Among 15 crystals of space group Cm that contain oxygen, we look for a minimum direct gap of 1.973 eV, within 0.100 eV. Calculations with PBEsol in GPAW test the candidates one after another.

Below is the formation energy of each candidate, taken from earlier calculations.

| candidate | formation energy (eV/atom) |
|---|---|
| Mg2Al3InO8 | −2.65 |
| Zn2Al3InO8 | −2.30 |
| LuY3Si6N8O6 | −2.14 |
| ZnAl4CdO8 | −2.41 |
| MgZn3Cd2O6 | −1.47 |
| HfSiN2O | −1.79 |
| Zn3CdO4 | −1.33 |
| Zn2CdO3 | −1.27 |
| Ti3GeO8 | −2.75 |
| Hf2N2O | −2.20 |
| Na3AgH4O4 | −1.11 |
| MgZnSn2O6 | −1.83 |
| BaSrP2O6 | −2.40 |
| BaSrBi2O6 | −1.88 |
| Al3InSn2O8 | −2.15 |

The choice is guided by earlier results. In crystals of space group Cm that contain oxygen, a higher formation energy mostly comes with a smaller minimum direct gap.

1. Candidate one is Na3AgH4O4. Its calculated minimum direct gap is 1.230 eV.
2. The value is below the target. Next is MgZn3Cd2O6, with a lower formation energy of −1.47 eV/atom. It gives 0.469 eV.
3. For MgZn3Cd2O6, the value went the wrong way. So formation energy alone does not decide the result. We continue. To bring the value up, we choose a crystal with a lower formation energy, namely Hf2N2O (−2.20 eV/atom). The result is 2.036 eV.

That is close enough to 1.973 eV. The search ends after three runs.